The aim is to find the biaxial strain in the (0001) plane at which ZnO (wurtzite) has an elastic constant C33 of 191.06 GPa, to within 4.00 GPa. Calculations were performed with PBEsol using Quantum ESPRESSO. The search is restricted to the computed settings, namely 0, +1.2, +2.4 and +3.6 %.

The run at 0 %, the first of the series, gives 216.32 GPa. The search began at the end of the range of settings. That result exceeded the target, which leaves settings in only one direction. Accordingly, +1.2 % followed, with a result of 193.59 GPa. This is within the tolerance, and the search ends here.